**Identifying, among crystals that contain carbon, a crystal with a given Young's modulus**

To find which of 8 crystals that contain carbon reaches a Young's modulus of 92.6 GPa to within 8.0 GPa, candidates were calculated in turn using PET-OMAD-S as implemented in UPET. Values of the formation energy from earlier calculations are available for all candidates and are given in the table.

\begin{tabular}{lr}
\hline
candidate & formation energy (eV/atom) \\
\hline
Ti3Mo3C5 (Cm) & -0.610 \\
Ta3NbC4 (Pm-3m) & -0.676 \\
HfNb2CN2 (P3m1) & -1.215 \\
Ge7Sn3C2 (Cm) & 0.426 \\
TiRuMo2C2 (Imm2) & -0.196 \\
HfTi2C3 (I4/mmm) & -0.904 \\
HfTa2CN2 (P3m1) & -1.198 \\
TiNb3Si2C6 (P3m1) & 0.010 \\
\hline
\end{tabular}

In earlier results for crystals that contain carbon, the Young's modulus mostly falls as the formation energy rises, and this relation guided which candidate came next. The initial candidate, Ti3Mo3C5, has a calculated Young's modulus of 331.4 GPa. As the value is above the target, Ge7Sn3C2 is chosen next for its higher formation energy of 0.426 eV/atom, and it gives 89.8 GPa. This crystal is therefore the one that was sought, and the search ended there.